Screening crystals that contain phosphorus for a specified Debye temperature

Using PBE+D4 in CP2K 2026.2, we calculate the Debye temperature of 15 crystals that contain phosphorus one after the other until one reaches 266.59 K within 10.00 K.

For each candidate, the volume per atom is already known from previous calculations. The table collects these values.

```
candidate,structure,volume per atom (Å³)
In3AsP2,Imm2,26.7
InP,wurtzite,25.8
In4SbAsP2,P-4m2,28.8
Al3AsP2,Imm2,21.1
AlP,wurtzite,20.3
InP,zinc blende,25.8
Al2AsP,R3m,21.5
Al3SbAsP,Cm,23.8
In3SbP2,P3m1,28.8
GaP,rock salt,16.6
BP,wurtzite,11.4
NaSrIn3P4,P-43m,27.7
InBPN,P3m1,13.8
In3AsP2,I-4m2,26.7
InP,rock salt,20.6
```

The choice of the next candidate follows a trend seen in earlier results for crystals that contain phosphorus: a larger volume per atom mostly comes with a lower Debye temperature. The search starts with Al3SbAsP. Its Debye temperature is 379.72 K. This result is too high, so we turn to a crystal with a larger volume per atom: In3AsP2 (Imm2), whose volume per atom is 26.7 Å³. It gives 268.69 K. The result meets the target of 266.59 K, so this crystal is the one sought.